## The formation energy of crystals that contain titanium and a search for a chosen value

Which of 10 crystals that contain titanium has a formation energy of -1.6473 eV/atom, within 0.1000 eV/atom? To find out, we calculate the formation energy with MACE-MPA-0 in MACE, one candidate at a time. We begin with what earlier calculations tell us: the mean nearest-neighbour distance of every candidate, shown in the table below.

<table>
<tr><th>candidate</th><th>structure</th><th>mean nearest-neighbour distance (Å)</th></tr>
<tr><td>CsTiSeO</td><td>Pmm2</td><td>2.364</td></tr>
<tr><td>CaTi4S8</td><td>R-3m</td><td>2.461</td></tr>
<tr><td>Ba2SrTi3O9</td><td>P-3m1</td><td>2.164</td></tr>
<tr><td>HfTiN2O</td><td>I4mm</td><td>1.948</td></tr>
<tr><td>TiTa2CN2</td><td>Pm</td><td>2.082</td></tr>
<tr><td>PbTiO3</td><td>Amm2</td><td>1.986</td></tr>
<tr><td>ZrHf4Ti3O4</td><td>Cm</td><td>2.207</td></tr>
<tr><td>Zr2HfTiO8</td><td>Amm2</td><td>2.009</td></tr>
<tr><td>ZrTiGe</td><td>P-62m</td><td>2.690</td></tr>
<tr><td>Hf3Ti</td><td>P4/mmm</td><td>3.038</td></tr>
</table>

Among crystals that contain titanium, earlier results show that the formation energy is mostly higher when the mean nearest-neighbour distance is larger. This guided which candidate we tried. We begin the search with PbTiO3 and obtain a formation energy of -2.4587 eV/atom. This is too low, so we next take a crystal with a larger mean nearest-neighbour distance: ZrHf4Ti3O4, whose mean nearest-neighbour distance is 2.207 Å. It gives -1.7893 eV/atom. Since we are below the target, we look for a larger mean nearest-neighbour distance. For CsTiSeO it is 2.364 Å, and the result is -1.6149 eV/atom. This is the crystal we were looking for, so the search ends here after three runs.